Finding the biaxial strain in the (001) plane that gives TiNiGe2 (Pmn2_1) a wanted density

We look for the biaxial strain in the (001) plane that brings the density of TiNiGe2 (Pmn2_1) to 7.45 g/cm³, allowing a deviation of 0.01 g/cm³. The runs are PBEsol calculations carried out in VASP. Calculations are available only at -2.25, -1.5, -0.75 and 0 %, so the answer has to be chosen from among these settings.

The first run, at -2.25 %, gives 7.52 g/cm³. As the value we have is too high, we use the fact that stretching a crystal usually lowers its density to decide where to go next. This points to -0.75 %, for which the calculation gives 7.38 g/cm³. On a straight line through the last two points, the target lies at about -1.50 %. The closest setting we can use is -1.5 %, and there the result is 7.45 g/cm³. This meets the target of 7.45 g/cm³ within the tolerance, which ends the search.